Which pressure gives Ni8SiGe3 (P-6m2) a mean nearest-neighbour distance of 2.3544 Å, within 0.0020 Å? We answer this with PBE calculations in CP2K 2026.2. We treat the settings as a discrete list: 0, 4, 8 and 12 GPa. A run at any value outside this list is not possible.

We begin at 0 GPa, which gives 2.3856 Å. The value so far is too high. Since pressure usually brings the atoms closer together, we move to 8 GPa, which gives 2.3536 Å. The result matches 2.3544 Å within the tolerance, which ends the search. Between the runs, an interpolation places exactly 2.3544 Å at about 7.80 GPa.